The question is at which biaxial strain in the (0001) plane the mean nearest-neighbour distance of TaSe2 (CdI2 type) reaches 2.587 Å, within 0.001 Å. Calculations with r2SCAN+rVV10 in VASP answer it. Only the settings -4.5, -3, -1.5 and 0 % are available for runs.

A first run at -3 % gives 2.579 Å. The current value is too low. It is known that stretching a crystal usually moves its atoms apart. The next setting is chosen on that basis. The run uses -1.5 %. It gives 2.587 Å. This lies within the tolerance. The search ends after two runs.